Searching crystals of space group Pm for a crystal of given effective hole mass

The task is to find which of 13 crystals of space group Pm reaches an effective hole mass of 0.23 mₑ ±0.02 mₑ. Candidates are run one by one with r2SCAN in GPAW.

Here are the candidates with their minimum direct gap, taken from earlier calculations:

```
candidate,minimum direct gap (eV)
Mg7HgTe8,1.824
MgZn3Cd4O8,0.673
MgZnCd2O4,0.931
ZnCd3Te4,1.221
Al4Sb2AsP,0.895
YScIn2N4,1.603
Al3GaSb2As2,0.711
AlIn3N4,0.719
AlIn3Sb4,0.460
AlIn3As4,0.608
Mg2BeCd2HgTe6,1.592
K2Y2S3O,2.741
AlIn3P4,1.601
```

Earlier results for crystals of space group Pm show that a larger minimum direct gap mostly goes with a larger effective hole mass, which guides the choice here.

Starting with MgZnCd2O4: 0.60 mₑ. Too high. A smaller minimum direct gap should help, so AlIn3Sb4 (0.460 eV) comes next and yields 0.09 mₑ. Joining the last two results by a straight line, the target falls at a minimum direct gap of about 0.589 eV. Next is AlIn3As4, at 0.608 eV: 0.12 mₑ. Too low. A larger minimum direct gap should help, so the next candidate is Al4Sb2AsP, with a minimum direct gap of 0.895 eV. It gives 0.24 mₑ. That is the one, so no further candidates need to be checked.